Calculations with r2SCAN in GPAW, one candidate at a time, are used to find which of 14 crystals that contain molybdenum has an effective electron mass of 0.945 mₑ, within 0.030 mₑ. From earlier calculations we already know the minimum direct gap of every candidate. These values are collected in the following table.

```
candidate  structure  minimum direct gap (eV)
HfCdMoO6        P312                    2.686
V2MoO8          Cmm2                    1.586
Nb2MoO8         Cmm2                    2.010
CdMoSiO6        P312                    2.474
CaMoPb2O6      Fm-3m                    2.108
SrMoS4        I4_1/a                    1.052
SrMoSe4       I4_1/a                    0.589
CaMoO4        I4_1/a                    3.713
CsMo2BiO8      P-3m1                    3.867
BaMoS4        I4_1/a                    1.347
CrMoO6          Amm2                    2.241
Zn6WMoN8          Pm                    2.808
WMoO6           Cmmm                    0.520
Hf2WMoO10         Pm                    1.414
```

We can be guided by a trend seen before in crystals that contain molybdenum: those with a larger minimum direct gap mostly have a larger effective electron mass. Starting with CaMoPb2O6, we find an effective electron mass of 0.748 mₑ. Too low. We therefore choose CdMoSiO6, whose minimum direct gap is larger (2.474 eV), and find 1.242 mₑ. Drawing a straight line through the last two points, we expect the target near a minimum direct gap of 2.254 eV. The closest remaining candidate is CrMoO6, at 2.241 eV, which yields 0.962 mₑ. This is the crystal we were looking for, so the search ends after three runs.